### Search among crystals of space group C2/m for a given bulk modulus

The 12 crystals of space group C2/m considered here are calculated one at a time with PBEsol in Quantum ESPRESSO 7.5, until one gives a bulk modulus of 169 GPa within 6 GPa. Earlier calculations give the mean nearest-neighbour distance of every candidate, as set out in the following table.

| candidate | mean nearest-neighbour distance (Å) |
|---|---|
| KHgTe | 3.0382 |
| BaSrCd4As4 | 2.8105 |
| ScGa2Cu3O6 | 1.8823 |
| Li2MgGeO4 | 1.9627 |
| Li2ZnGeO4 | 1.9673 |
| AlGa2Cu3O6 | 1.8757 |
| Na2GaCoO4 | 2.0458 |
| MgSiO3 | 1.7771 |
| ScInN2 | 2.2389 |
| NaLi2Co3O6 | 1.9560 |
| Mg5ZnSe6 | 2.6937 |
| Na3Li3Br2Cl4 | 2.6141 |

Within crystals of space group C2/m, earlier work shows that a lower bulk modulus is mostly found together with a larger mean nearest-neighbour distance, and candidates are chosen accordingly. The first candidate is Li2MgGeO4, with a bulk modulus of 113 GPa. The result falls short of the target. The next candidate is therefore MgSiO3, whose mean nearest-neighbour distance is smaller at 1.7771 Å, and it yields 171 GPa. This crystal meets the target within the tolerance and is the one sought, found after two runs.